The goal is a formation energy of -0.4252 eV/atom, within 0.1000 eV/atom. There are 15 crystals that contain strontium to choose from, and each is calculated with PBEsol in the unnamed plane-wave code only when needed. The table below lists the volume per atom of every candidate, taken from earlier calculations.

| candidate | volume per atom (Å³) |
|---|---|
| Sr2CuTeO6 (I4/m) | 12.5 |
| Sr2VSbO6 (Amm2) | 15.3 |
| BaSrRh4Ge4 (C2/m) | 19.4 |
| Sr2MgPd2 (C2/c) | 24.9 |
| SrVSb2 (I4/mmm) | 25.7 |
| SrCu2Sb2 (P4/nmm) | 21.7 |
| SrZn2AsP (P4mm) | 23.4 |
| SrAlGaGe2O8 (P3) | 14.9 |
| Sr2MnSiO6 (P-3m1) | 11.8 |
| SrTiO3 (I4/mcm) | 11.8 |
| SrLiO2 (P4/mmm) | 13.0 |
| BaSrZrSnO6 (P4_2/mmc) | 14.0 |
| SrSnP (P4/nmm) | 27.7 |
| SrCu4PbO4 (I-4m2) | 14.5 |
| SrCaIr3O8 (R3m) | 13.4 |

To pick the next candidate, we use a trend seen in earlier results for crystals that contain strontium: a larger volume per atom mostly comes with a higher formation energy. The search begins with Sr2MgPd2, whose formation energy is -0.5517 eV/atom. Too low. A larger volume per atom is needed, so SrVSb2 (25.7 Å³) is next, giving -0.4387 eV/atom. The search among the candidates therefore ends with this crystal, whose result lies within the tolerance.